The question here is at which strain along a shortest lattice vector under uniaxial stress the minimum direct gap of As4Se3S3 (single layer) comes within 0.01 eV of 2.04 eV. I answered it with PBE calculations in GPAW 26.7.0. For the structures I relied on a prior relaxation with PBEsol. Only the settings 0, +1, +2 and +4 % are open to calculation here.

My first run was at 0 %, and the result is 1.88 eV. The first run was at an extreme setting and gave a value that was too low. Only settings on one side of it remain, so I continued with +2 %, which gives 1.97 eV. The linear estimate from the last two runs is about +3.6 %. I used +4 %, the nearest setting available, and it gives 2.04 eV. I accepted this value, since it lies within the tolerance, and made no further runs.

The following table repeats each run described above, in the sequence in which it was made.

```
strain (%)  minimum direct gap (eV)
0                              1.88
2                              1.97
4                              2.04
```